For BaCa2F6 (P-3m1), we look for the thickness of a film with (10-10) faces that brings the electron affinity to 1.387 eV, within 0.040 eV. Each run uses PBEsol in Quantum ESPRESSO. The runs are limited to 3.5, 7, 10.5 and 14 Å, and nothing in between.

We start at 3.5 Å and get 1.964 eV. Starting at an end of the range, we get a value that is too high. That leaves one direction to search in. 10.5 Å comes next and gives 1.187 eV. We now have the target between 3.5 Å and 10.5 Å, so the next run is at 7 Å. It gives 1.382 eV. We are within the tolerance now, so we can stop. In total it takes three runs.